Locating a target effective hole mass within a set of crystals that contain magnesium

Calculations with CP2K 2026.2 at the PBE+D4 level were carried out candidate by candidate to find which of 9 crystals that contain magnesium has an effective hole mass of 0.215 mₑ within 0.020 mₑ. Prior to these calculations, all structures were relaxed with PBEsol. From earlier calculations, the minimum direct gap is available for all candidates. These values are listed below.

```
candidate    structure  minimum direct gap (eV)
Mg2HgTe3          P3m1                    0.621
MgCd4Se4S         Imm2                    0.939
Mg2AlTlBr8        Cmmm                    1.655
Mg3Zn4CdO8          Pm                    0.882
MgCd4Te2Se3        R3m                    0.394
MgAlGaO4          Imma                    3.913
MgZnCd2O4           Pm                    0.537
Mg3Zn5SeS7        P3m1                    1.727
Mg2AlTlI8         Cmmm                    0.943
```

Since earlier results for crystals that contain magnesium show that a larger minimum direct gap mostly goes with a larger effective hole mass, the candidates are chosen with this in mind.

The first candidate is MgZnCd2O4, with a calculated effective hole mass of 0.385 mₑ. With the result above the target, we turned to MgCd4Te2Se3, whose minimum direct gap of 0.394 eV is smaller, and found 0.211 mₑ. This crystal is therefore the one that was looked for, and the search ends after two runs.